At which biaxial strain in the (001) plane does the volume per atom of InCu3O2 (P2) reach 16.209 Å³, within 0.007 Å³? Calculations with PBE in GPAW answer this. Only the settings 0, +1.2, +2.4 and +3.6 % are available for the runs, so the answer has to be one of these.

At 0 %, the first calculation gives 16.157 Å³. The value so far is too low. Since stretching a crystal usually gives it more volume, the next setting to try is +1.2 %, which gives 16.212 Å³. Since this value lies within the tolerance, no further run is needed.